# On the biaxial strain in the (110) plane required for a prescribed volume per atom of CoN (zinc blende)

For CoN (zinc blende), the biaxial strain in the (110) plane is sought that yields a volume per atom of 9.477 Å³, with a tolerance of 0.010 Å³. Answers are obtained from r2SCAN calculations carried out with GPAW 26.7.0. Runs could be performed exclusively at -2, -1, 0, +1 and +2 %, and no intermediate settings were considered.

The first run, at 0 %, gives 9.420 Å³. The value obtained so far is too low. Since stretching a crystal usually gives it more volume, the next run used +1 %, which gave 9.483 Å³. The value thus meets the target of 9.477 Å³ within the stated tolerance, and the search ends here after two runs. An interpolation between the calculated points places exactly 9.477 Å³ at about +0.90 %.